The question is at which thickness of a film with (10-10) faces the mean nearest-neighbour distance of Li5Al4 (P-3m1) reaches 2.704 Å, within 0.001 Å. We answer it with SevenNet-0 calculations in SevenNet. The settings we can actually compute are 3.8, 7.7, 11.5 and 15.4 Å, and no others.

The first calculation is at 3.8 Å, and it gives 2.696 Å. The first run used a setting at the end of the range. Its result was too low. Only settings on one side remain. The next run uses 11.5 Å. It gives 2.704 Å. The result matches 2.704 Å within the tolerance, which ends the search after two runs.